This entry determines the biaxial strain in the (001) plane at which YGaN2 (P-4m2) attains an elastic constant C33 of 227 GPa, within a tolerance of 3 GPa. The calculations use PBEsol and were run in Quantum ESPRESSO 7.5. The available settings are restricted to -3, -2, -1 and 0 %, and no intermediate values can be computed.

The first run, at -2 %, gives 208 GPa. The value falls short of the target. One run alone does not indicate the direction of change, so a further run follows at -1 %, giving 190 GPa.

A straight line through the last two runs reaches the target at about -3.1 %. The nearest available setting is -3 %, which gives 227 GPa. The deviation from the target is within the tolerance, and the search ends here.

The runs described above are listed below in the order in which they were carried out.

\begin{tabular}{lr}
\hline
strain (\%) & C33 (GPa) \\
\hline
-2 & 208 \\
-1 & 190 \\
-3 & 227 \\
\hline
\end{tabular}